The target is a lattice parameter a of 6.7182 Å, with a tolerance of 0.0200 Å. We compute candidates from 8 crystals of space group P4/nbm one after the other, using PET-OMAD-S in UPET.

Each candidate comes with a known mean atomic mass, as listed here:

| candidate | mean atomic mass (u) |
|---|---|
| ZrTiO4 | 33.8 |
| BiVO4 | 54.0 |
| PtPb4 | 204.8 |
| VSbO4 | 39.4 |
| ZrHfO4 | 55.6 |
| Ta4BC | 124.4 |
| HfTiO4 | 48.4 |
| HfSnO4 | 60.2 |

Earlier results indicate that, among crystals of space group P4/nbm, the lattice parameter a is mostly larger when the mean atomic mass is higher. We let this guide the search. We start with BiVO4. The calculation gives 5.5974 Å. The result lies below the target. We move to a higher mean atomic mass and choose PtPb4 (204.8 u), which yields 6.7109 Å. The result lies within the tolerance. We take this crystal as the answer and end the search.